The aim is to identify, among 13 films that contain platinum, one whose surface energy equals 2.768 J/m² within 0.060 J/m². Each candidate is calculated separately in LAMMPS 22 Jul 2025 using MEAM.

Earlier calculations provide the mean nearest-neighbour distance for every candidate, as given in the following table.

```
candidate    crystal structure    film  mean nearest-neighbour distance (Å)
NiPt(11-20)            WC type   6.7 Å                                2.493
TiPt8(001)              I4/mmm   5.9 Å                                2.735
VPt2(001)                 Immm  12.6 Å                                2.686
Cu6Pt(100)                C2/m  12.9 Å                                2.509
Ni6Pt(100)                C2/m   5.0 Å                                2.491
Cu2Pt(010)              P2_1/m   5.4 Å                                2.487
Al2Pt(111)        antifluorite  17.0 Å                                2.558
V8Pt(101)               I4/mmm   5.7 Å                                2.528
TiPt(100)                 Pmma   4.6 Å                                2.823
FePt3(111)          Cu3Au type   8.9 Å                                2.696
Pt2Mo(001)                Immm  12.5 Å                                2.706
Cu3Pt(010)                C2/m   8.1 Å                                2.509
NiPt3(111)          Cu3Au type   6.7 Å                                2.672
```

Earlier results for films that contain platinum show that those with a larger mean nearest-neighbour distance mostly have a higher surface energy. This trend guides the choice of the next candidate.

The initial calculation, for Pt2Mo(001), returns 2.657 J/m². Too low. The search turns to TiPt8(001), whose mean nearest-neighbour distance of 2.735 Å is larger, and finds 2.523 J/m². The result for TiPt8(001) moved away from the target, contrary to the rule of thumb, which shows that the mean nearest-neighbour distance alone does not decide the outcome. The search continues. With the value too low, TiPt(100) is chosen next for its larger mean nearest-neighbour distance of 2.823 Å. The calculation returns 2.748 J/m². This lies within the tolerance around the target of 2.768 J/m², so this crystal is the one sought. The search required three runs.